### Looking through point defects in crystals that contain nitrogen for a target defect formation energy

Among 12 point defects in crystals that contain nitrogen, one with a defect formation energy of 3.923 eV, within 0.300 eV, is wanted. The calculations are done with PET-OMat-S in UPET, candidate by candidate. Earlier calculations give the outward shift of the neighbours for every candidate, as shown in the following table.

```
candidate  crystal structure                                                                               defect  mean outward shift of neighbours (Å)
InAlN2                  P3m1                                                         In vacancy, cell of 35 atoms                                 0.047
Al2B3N5                   Cm                                           Al vacancy (site 2 of 2), cell of 29 atoms                                 0.056
Sc3In2N5                R-3m                                                         In vacancy, cell of 29 atoms                                 0.112
ZrHfN2                 P-3m1                                                         Hf vacancy, cell of 31 atoms                                 0.108
Si2GeN4                   Pm                                           Si vacancy (site 2 of 4), cell of 41 atoms                                 0.147
Zr6CN3                    R3                                            N vacancy (site 2 of 3), cell of 29 atoms                                 0.067
Al4PN3                    Pm  Al vacancy (site 1 of 4), +1.5% biaxial strain in the (001) plane, cell of 31 atoms                                 0.258
Si4GeSnN8                 Pm                                            N vacancy (site 3 of 8), cell of 27 atoms                                 0.045
AlGaIn2N4                I-4                                                         Al vacancy, cell of 31 atoms                                 0.317
TiTaCN                P4/mmm                                                    C-on-N antisite, cell of 32 atoms                                -0.042
Si3Ge3N8                  R3                                                         Ge vacancy, cell of 27 atoms                                 0.035
Sc4AlInN6               Cmmm                                            N vacancy (site 2 of 4), cell of 23 atoms                                 0.012
```

Earlier results for point defects in crystals that contain nitrogen show that those with a larger outward shift of the neighbours mostly have a higher defect formation energy. We use this to guide the choice of the next candidate. The first candidate is the Al vacancy in AlGaIn2N4, with a defect formation energy of 9.179 eV. That is too high. Moving to a smaller outward shift of the neighbours, we take the Si vacancy in Si2GeN4, whose outward shift of the neighbours is 0.147 Å. Its result is 11.049 eV. Against the rule of thumb, the Si vacancy in Si2GeN4 took us further from the target. The outward shift of the neighbours is clearly not the only factor, so the search continues. Since the result is above the target, we look for a smaller outward shift of the neighbours. The C-on-N antisite in TiTaCN, at -0.042 Å, gives 0.827 eV. The linear estimate from the last two results is an outward shift of the neighbours of about 0.015 Å. The closest remaining candidate is the N vacancy in Sc4AlInN6, with 0.012 Å, and it yields 1.687 eV. From a linear estimate, an outward shift of the neighbours of about 0.152 Å should hit the target. Of the remaining crystals, the In vacancy in Sc3In2N5 is closest at 0.112 Å, and its result is 4.385 eV. Drawing a straight line through the previous two points, the target should be near an outward shift of the neighbours of 0.095 Å. The nearest remaining candidate is the Hf vacancy in ZrHfN2, at 0.108 Å, which gives 3.929 eV. The result for the Hf vacancy in ZrHfN2 is 3.929 eV, which meets the target. This ends the search.